The aim is to find the strain along [010] under uniaxial stress at which the uniaxial stress of ZnSnSeC (I2_12_12_1) reaches -1.0 GPa, to within 0.1 GPa. This is answered with PBE calculations in GPAW. It should be borne in mind that the workflow permits runs at -1.5, -0.75, +0.75 and +1.5 % alone.

The search begins at +1.5 %, where the value is 1.0 GPa.

The value so far is too high. Since more stretching needs more tensile stress, the next setting lies on the side this indicates, and -0.75 % gives -0.5 GPa.

On a linear estimate from the two most recent runs, the target lies near -1.50 %. A run at -1.5 %, the nearest available setting, gives -1.0 GPa.

The result is within tolerance, which concludes the search.

The runs described above are listed in the table below in the order in which they were carried out.

| strain (%) | uniaxial stress (GPa) |
|---|---|
| 1.5 | 1.0 |
| -0.75 | -0.5 |
| -1.5 | -1.0 |